I wanted one of 11 films with (100) faces that contain germanium with a work function of 4.240 eV, within 0.070 eV. The candidates were calculated one by one with r2SCAN in the unnamed code.

For each candidate, the mean nearest-neighbour distance is already available from earlier calculations:

| candidate | crystal structure | film | mean nearest-neighbour distance (Å) |
|---|---|---|---|
| NiGe(100) | Pnma | 8.0 Å | 2.344 |
| AlNi3Ge2(100) | – | 8 Å, Al at the surface | 2.332 |
| BaMg2Ge2(100) | I4/mmm | 9.2 Å | 2.803 |
| LaGeSn(100) | I-4m2 | 8.7 Å | 2.822 |
| Ti2Si3Ge(100) | C2 | 6.4 Å | 2.537 |
| Mo2SiGe(100) | P2_1 | 14.8 Å | 2.488 |
| HfPtGe2(100) | Pmn2_1 | 7.6 Å | 2.589 |
| Pt2SiGe(100) | Pmma | 7.5 Å | 2.447 |
| ThGe2(100) | Cmmm | 6.0 Å | 2.758 |
| BaCuAgGe2(100) | – | 9 Å, Cu at the surface | 2.667 |
| ZrGeTe(100) | P4/nmm | 3.8 Å | 2.737 |

Earlier results for films with (100) faces that contain germanium show that a larger mean nearest-neighbour distance mostly goes with a smaller work function, so that's a useful guide for picking the next candidate.

I started with Pt2SiGe(100), which gives 5.007 eV.

Too high. Moving to a larger mean nearest-neighbour distance, the next candidate is BaCuAgGe2(100) (2.667 Å), which gives 3.456 eV.

Going by a straight line through the last two results, the target sits at roughly 2.556 Å in mean nearest-neighbour distance. Next is Ti2Si3Ge(100) (2.537 Å), the closest match left, at 4.269 eV.

This one meets the target of 4.240 eV, so the search ends here after three runs.